# Finding the biaxial strain in the (100) plane that gives TaW3Se3S5 (Cm) the wanted in-plane stress

Here the target is an in-plane stress of 2.6 GPa for TaW3Se3S5 (Cm), within 0.5 GPa, and the quantity we vary is the biaxial strain in the (100) plane. Calculations are done with r2SCAN+D3(BJ) in VASP 6.6.1. Keep in mind that calculations are available only at -2, -1, +1 and +2 %, so the answer has to be one of these settings.

The calculation at +2 % comes out at 5.0 GPa. So far the result is too high. Recall that more stretching needs more tensile stress. Following that, we try +1 % next and obtain 2.6 GPa. That is close enough to the target of 2.6 GPa, and the search ends after two runs.